Target: an in-plane stress of -4.08 GPa for ZrHfGe2O8 (I-4), within 0.80 GPa. Setting varied: biaxial strain in the (001) plane. Method: SevenNet-0 in SevenNet. Values are available at -2, -1, +1 and +2 %. Other settings have no entries.

Run 1 is at -2 %. The result is -8.72 GPa. Because more stretching needs more tensile stress, a value that is too low calls for a move to +1 %. The run with +1 % gives 3.89 GPa.

A linear estimate places the target at about -0.9 %. So the next run is at -1 %, which gives -4.26 GPa. The result is within the tolerance, so no further run is needed.